Matching a target maximum zone-centre phonon frequency without LO shift within crystals that contain manganese

Among 12 crystals that contain manganese, one with a maximum zone-centre phonon frequency without LO shift of 174 cm⁻¹ is sought. The tolerance is 20 cm⁻¹. Calculations use PBEsol in Quantum ESPRESSO and cover one candidate per run.

For each candidate, the mean atomic mass is already known. It is given below.

| candidate | structure | mean atomic mass (u) |
|---|---|---|
| Ba2MnWO6 | Fm-3m | 60.94 |
| MnZn | CsCl type | 60.16 |
| MnNi | CsCl type | 56.82 |
| MnInAgPd | F-43m | 96.01 |
| MnPd | CsCl type | 80.68 |
| MnRh | CsCl type | 78.92 |
| MnNi2Sb | Heusler | 73.52 |
| Li2MnO2 | P-3m1 | 20.16 |
| MnAlCoSi | F-43m | 42.23 |
| MnPt2Sb | Heusler | 141.71 |
| MnO | rock salt | 35.47 |
| MnCoS | half-Heusler | 48.64 |

For crystals that contain manganese, earlier results link the mean atomic mass to the maximum zone-centre phonon frequency without LO shift. A higher mean atomic mass mostly means a lower maximum zone-centre phonon frequency without LO shift. Candidates are chosen accordingly.

The search starts with MnAlCoSi. The calculated maximum zone-centre phonon frequency without LO shift is 381 cm⁻¹. The last result is too high. A crystal with a higher mean atomic mass is next. This is MnRh, with a mean atomic mass of 78.92 u. It gives 234 cm⁻¹. A straight line through the last two results puts the target at a mean atomic mass of about 93.90 u. Among those left, MnInAgPd comes nearest, at 96.01 u. It gives 179 cm⁻¹. Its value meets the target of 174 cm⁻¹ within the tolerance. The search stops with this crystal.